At which biaxial strain in the (010) plane does the minimum direct gap of BaTiO3 (Amm2) reach 2.360 eV, within 0.004 eV? I answer this question with PBEsol calculations in VASP. I can only run the calculation at the following settings: -1.5, -0.75, 0, +0.75 and +1.5 %.

I start with a run at +1.5 % and obtain 2.409 eV. At the extreme setting I started from, the result was too high. With just one direction left open, 0 % is next, and it gives 2.372 eV. From the last two runs, a straight line suggests about -0.49 %. I take -0.75 %, the nearest available setting, which gives 2.358 eV. That is close enough to the target of 2.360 eV, and I stop after three runs.